This search asks which strain along [001] under uniaxial stress gives ZnSnPbSe4 (I-4) a band gap of 0.590 eV, with a tolerance of 0.005 eV. The answer comes from a series of calculations with PBEsol in GPAW. Before these calculations, the crystal structures had already been relaxed with a different method, r2SCAN. Only -2, -1, 0, +1 and +2 % are available as settings for the runs, and any answer must be chosen from among them.

A first run at 0 % gives us 0.605 eV.

That lies above the target, and one run alone cannot tell us the direction. A second run at +2 % gives 0.652 eV.

If we draw a straight line through the two most recent results, it meets the target near -0.6 %. We therefore run at -1 %, the closest available setting, and get 0.580 eV.

The search stops at this point because the target 0.590 eV falls between the results of the neighbouring settings -1 % and 0 %, and both lie outside the tolerance. The closer one is -1 %, giving 0.580 eV. Interpolating along a straight line between the two results places the target at about -0.6 %.